## Tuning the strain normal to the plane of VCoO4 (Cmmm) by biaxial strain in the (010) plane

At what biaxial strain in the (010) plane does VCoO4 (Cmmm) have a strain normal to the plane of 0.20 %, within 0.04 %? PBEsol runs in VASP are used to find out. At -1, -0.5, +0.5 and +1 % a run is possible, and at no other setting.

Run one: +0.5 %, giving −0.21 %. So far the result is too low, and a crystal that is stretched in a plane usually gets thinner across it. That points to −1 %, which gives 0.43 %. The last two results, joined by a straight line, point to about −0.46 %. At −0.5 %, the closest setting, the value is 0.21 %. This lies within the tolerance. Done in three runs.